**A target formation energy among crystals of space group F-43m**

The question was which of 13 crystals of space group F-43m reaches a formation energy of -1.82 eV/atom within 0.10 eV/atom, and we answered it by calculating one candidate at a time with PBEsol in VASP. We already had the mean atomic mass of each candidate, listed here.

| candidate | mean atomic mass (u) |
|---|---|
| TaNbMo4 | 109.61 |
| MgZnAgPb | 101.19 |
| BaNaCeAsO6 | 47.14 |
| LiTlGeF6 | 44.22 |
| Mn2CoSb | 72.64 |
| TiCo4Mo | 63.26 |
| Cr4CdFeS8 | 45.19 |
| AlCuAgPt | 98.37 |
| Cr4InAuTe8 | 110.04 |
| HfTaZnRe | 152.76 |
| TaReW2 | 183.71 |
| CaLaAgTeO6 | 51.05 |
| CsLiMoSe4 | 78.81 |

Earlier results for crystals of space group F-43m show that those with a higher mean atomic mass mostly have a higher formation energy, which guides the choice among these candidates.

A first calculation for BaNaCeAsO6 yields a formation energy of -2.43 eV/atom.

The result is under the target, so the next choice was Mn2CoSb, with its higher mean atomic mass of 72.64 u. It gives 0.02 eV/atom.

A straight line through the last two results puts the target at a mean atomic mass of about 53.49 u. Of the remaining candidates, CaLaAgTeO6 (51.05 u) comes nearest, and it gives -1.80 eV/atom.

This lies within the tolerance around the target of -1.82 eV/atom, so this crystal is the one sought, found after three runs.